Which strain along [100] under uniaxial stress gives AlIn5As6 (Cm) a transverse strain of 0.325 %, within 0.070 %? To find out, we calculate the transverse strain with PET-OMat-S in UPET at several settings. We can carry out runs at -3, -1.5, +1.5 and +3 % and at no other settings.

The search opens with a run at +3 %, which gives -0.740 %. So far the value is too low. Physics gives a clear hint here: a crystal that is stretched in one direction usually shrinks across it. Following that hint, we move to -1.5 % and obtain 0.355 %. This is within the tolerance, and the search ends here after two runs. For exactly 0.325 %, interpolation between the runs suggests a setting of about -1.38 %.